The search covers 14 films that contain germanium. Density of states near the Fermi level is calculated successively with LDA in the unnamed code until a value within 0.02 states/eV per atom of 0.25 states/eV per atom is found. For each candidate, the mean nearest-neighbour distance from earlier calculations is listed below.

| candidate | crystal structure | film | mean nearest-neighbour distance (Å) |
|---|---|---|---|
| TiGe2(100) | Fddd | 3.7 Å | 2.4924 |
| TaGeC2(10-10) | P6_3mc | 5.6 Å | 1.9616 |
| NiPtSiGe(100) | P2_1 | 10.8 Å | 2.3222 |
| Ni4PdSi2Ge(100) | – | 9 Å, Pd at the surface | 2.2773 |
| LaCo2Ge(11-20) | R-3m | 8.1 Å | 2.3951 |
| TaSiGe(0001) | – | 9 Å, Si at the surface | 2.5305 |
| Ta10Ge2As3P5(010) | – | 8 Å, Ge at the surface | 2.5031 |
| Si3Ge3Sn2C2(11-20) | R3m | 5.6 Å | 2.1248 |
| CaGe(001) | Cmcm | 7.9 Å | 2.7776 |
| Ni4Si2GeSn(100) | – | 9 Å, Sn at the surface | 2.3109 |
| Ni3SiGe2(100) | – | 8 Å, Si at the surface | 2.2809 |
| NiPdGe2(010) | Pmc2_1 | 11.9 Å | 2.3714 |
| SiGe2C(11-20) | R3m | 5.3 Å | 1.9935 |
| Ni2SiGe(100) | P2_1 | 4.5 Å | 2.3000 |

Earlier results for films that contain germanium show that those with a larger mean nearest-neighbour distance mostly have a higher density of states near the Fermi level. This guides the choice of candidates.

First calculated: Ni2SiGe(100), with a density of states near the Fermi level of 0.41 states/eV per atom. Since the value is above the target, Si3Ge3Sn2C2(11-20) is chosen for its smaller mean nearest-neighbour distance (2.1248 Å). Result: 0.30 states/eV per atom. A straight line through the last two results puts the target at a mean nearest-neighbour distance of about 2.0452 Å. Of the candidates left, SiGe2C(11-20) comes nearest, at 1.9935 Å, and it gives 0.39 states/eV per atom. SiGe2C(11-20) does not follow the rule of thumb: its result lies further from the target. Mean nearest-neighbour distance alone does not determine the outcome. Since the value is above the target, TaGeC2(10-10) is chosen for its smaller mean nearest-neighbour distance (1.9616 Å). Result: 0.25 states/eV per atom. Search complete: this crystal meets 0.25 states/eV per atom.